Using CP2K with optB88-vdW, we calculate the maximum zone-centre phonon frequency without LO shift of 11 crystals that contain ruthenium, one at a time, looking for a value of 349.3 cm⁻¹ within 20.0 cm⁻¹.

From previous calculations we already know the mean nearest-neighbour distance of each candidate. These values are collected in the following table.

```
candidate	structure	mean nearest-neighbour distance (Å)
TaRu	CsCl type	2.7436
NbRu	CsCl type	2.7480
RuSi2	fluorite	2.4738
CoIrRuW	Pmmm	2.6586
TiAlIrRu	P4mm	2.6249
RuB2	Pmmn	1.9330
RuSi	CsCl type	2.5558
GaRu	CsCl type	2.6317
SrRuN2	P4/nmm	2.1097
Al6CuRu2	C2/m	2.6148
AlRu	CsCl type	2.6019
```

Earlier results for crystals that contain ruthenium show that those with a larger mean nearest-neighbour distance mostly have a lower maximum zone-centre phonon frequency without LO shift, and we use this to guide the choice. For NbRu, the first candidate, the calculated maximum zone-centre phonon frequency without LO shift is 111.4 cm⁻¹. The value lies below the target, and the next choice is therefore RuSi2, with a smaller mean nearest-neighbour distance of 2.4738 Å. Its result is 241.2 cm⁻¹. The result is below the target, so we move to a crystal with a smaller mean nearest-neighbour distance. We choose SrRuN2 (2.1097 Å), which gives 694.1 cm⁻¹. After three runs, the search stops without a match. Judging by the results so far and the rule that guided the search, the crystal we want should have a mean nearest-neighbour distance between 2.1097 Å and 2.4738 Å, but none of the untried candidates falls in that range. The closest result was that of RuSi2, at 241.2 cm⁻¹.